### Looking through crystals that contain oxygen for a target density

Which of 14 crystals that contain oxygen has a density of 7.85 g/cm³, within 0.09 g/cm³? We calculate the density with WC in SIESTA 5.4.2, one candidate at a time.

Here are the candidates with their mean atomic mass, which is known in advance.

```json
[
  {"candidate": "Ba2TiSiO6", "structure": "Fm-3m", "mean atomic mass (u)": 44.66},
  {"candidate": "SiGe3O8", "structure": "C2/m", "mean atomic mass (u)": 31.16},
  {"candidate": "BaZrB2O6", "structure": "R-3", "mean atomic mass (u)": 34.62},
  {"candidate": "ScAl2BiO6", "structure": "R3", "mean atomic mass (u)": 40.39},
  {"candidate": "LaLu2ScO6", "structure": "P3m1", "mean atomic mass (u)": 62.98},
  {"candidate": "Sr2NbBiO6", "structure": "P4/mmm", "mean atomic mass (u)": 57.31},
  {"candidate": "BaSrHfTiO6", "structure": "Pmmm", "mean atomic mass (u)": 54.73},
  {"candidate": "GaCuO2", "structure": "R-3m", "mean atomic mass (u)": 41.32},
  {"candidate": "LiBiO3", "structure": "R-3c", "mean atomic mass (u)": 52.78},
  {"candidate": "Ba2SnO4", "structure": "I4/mmm", "mean atomic mass (u)": 65.34},
  {"candidate": "AlInO3", "structure": "R-3", "mean atomic mass (u)": 37.96},
  {"candidate": "Ba2PdPbO4", "structure": "I4/mmm", "mean atomic mass (u)": 81.53},
  {"candidate": "Nb4N2O", "structure": "P-6m2", "mean atomic mass (u)": 59.38},
  {"candidate": "Zr2HfNbO8", "structure": "Cm", "mean atomic mass (u)": 48.49}
]
```

We can narrow the search with a trend seen in earlier results for crystals that contain oxygen: those with a higher mean atomic mass mostly also have a higher density.

The first candidate is BaSrHfTiO6, with a density of 6.91 g/cm³. The value falls short of the target, so we go to a higher mean atomic mass. For Ba2SnO4 (mean atomic mass 65.34 u), the result is 6.56 g/cm³. Against the rule of thumb, Ba2SnO4 took us further from the target. The mean atomic mass is clearly not the only factor, so the search continues. Since the result is below the target, we look for a higher mean atomic mass. Ba2PdPbO4, at 81.53 u, gives 7.83 g/cm³. With a result this close to 7.85 g/cm³, this crystal is the answer, found after three runs.